The question addressed is at which biaxial strain in the (0001) plane the minimum direct gap of CsPt2Se3 (R-3m) reaches 0.998 eV, within 0.004 eV. This is answered by PBE calculations in GPAW. Only the settings -0.5, 0, +0.5 and +1 % are available for the runs.

A first run was made at 0 %, giving 1.025 eV. As the value is too high and the direction could not yet be judged, a second run was carried out at +0.5 %. A value of 0.998 eV was obtained. The value is accepted, since it falls within the tolerance of the target. The search ends after two runs.